The band gap of Sn4Se3S5 (R3m) as a function of strain along [1-100] under uniaxial stress: locating a target value

At what strain along [1-100] under uniaxial stress does the band gap of Sn4Se3S5 (R3m) reach 0.22 eV, to within 0.01 eV? We answer this with LDA calculations in CP2K. Calculations are available only at -2.25, -1.5, -0.75 and 0 %, so the answer has to be one of these settings.

Starting at -1.5 %, we find 0.28 eV. The result lies above the target, and the direction is not yet known, so we add a run at -0.75 %. It gives 0.34 eV. Drawing a straight line through the last two results, we expect the target near -2.25 %. We therefore run at -2.25 %, the closest available setting, and obtain 0.22 eV. Since this is within the tolerance of the target value, the search is complete after three runs.

The runs described above are listed below in the order in which they were carried out.

| strain (%) | band gap (eV) |
|---|---|
| -1.5 | 0.28 |
| -0.75 | 0.34 |
| -2.25 | 0.22 |